For NaW7 (P-4m2), the task is to find the biaxial strain in the (110) plane at which the strain normal to the plane comes to -1.470 %, give or take 0.300 %. The runs were done with PBE in VASP 6.6.1. Keep in mind that we can only run the calculations at -3, -1.5, +1.5 and +3 %, so the answer has to be one of those settings.

At -3 %, the starting point, the result is 3.648 %.
The current result is too high, and a crystal that is stretched in a plane usually gets thinner across it. Putting those two together, the next setting to try was -1.5 %. It gave 1.802 %.
The last two points, joined by a straight line, hit the target at about +1.2 %. The nearest setting to that is +1.5 %, which comes out at -1.649 %.
That is close enough to -1.470 %, so no further runs were needed.